**Finding the strain along [001] under uniaxial stress that gives Be4CdTe5 (I-4m2) a chosen volume per atom**

This section looks for the strain along [001] under uniaxial stress at which Be4CdTe5 (I-4m2) has a volume per atom of 24.328 Å³. A deviation of 0.010 Å³ is allowed. The calculations use PBEsol in VASP 6.6.1. We were limited to runs at -1.6, -0.8, 0, +0.8 and +1.6 %.

The first run, at 0 %, gives 24.254 Å³. So far the result is too low. Since stretching a crystal usually gives it more volume, the next setting should be +1.6 %. The run with +1.6 % gives 24.392 Å³. Following a straight line through the last two points, the target lies near +0.86 %. The next run is therefore at +0.8 %. It gives 24.322 Å³. The result matches 24.328 Å³ within the tolerance. So the search stops after three runs.